Search over biaxial strain in its plane for a target mean nearest-neighbour distance of SnSb2Te2S2 (single layer)

Target: a mean nearest-neighbour distance of 2.880 Å for SnSb2Te2S2 (single layer), within 0.001 Å. Parameter: biaxial strain in its plane. Method: PET-OMAD-S in UPET. Settings other than 0, +1, +2 and +4 % cannot be run.

At 0 %, the calculated value is 2.855 Å. The current result is too low. Since stretching a crystal usually moves its atoms apart, the next run uses +2 %, on the side this indicates. It gives 2.867 Å. A straight line through the last two points meets the target at about +4.2 %, so the next run is at +4 %, the nearest available setting. It gives 2.880 Å. This meets the target of 2.880 Å within the tolerance, and the search stops here.